**GeSn3O4 (C2/m): pressure required for a given lattice parameter c**

Question: at which pressure does the lattice parameter c of GeSn3O4 (C2/m) reach 5.162 Å, within 0.020 Å? Answered by calculations with rev-vdW-DF2 in VASP 6.6.1. Given: calculations can be carried out at 0, 1.5, 3, 4.5 and 6 GPa and at no intermediate or further setting.

The first run is at 0 GPa and gives 5.231 Å. It is known that pressure usually shortens the lattice parameters. With the value too high, the search moves to 1.5 GPa, which gives 5.124 Å. Search ended without a match. Adjacent settings 0 GPa and 1.5 GPa bracket 5.162 Å, yet neither is within the tolerance. The nearer result is that of 1.5 GPa, 5.124 Å. By linear interpolation, the target would be reached at about 1.0 GPa.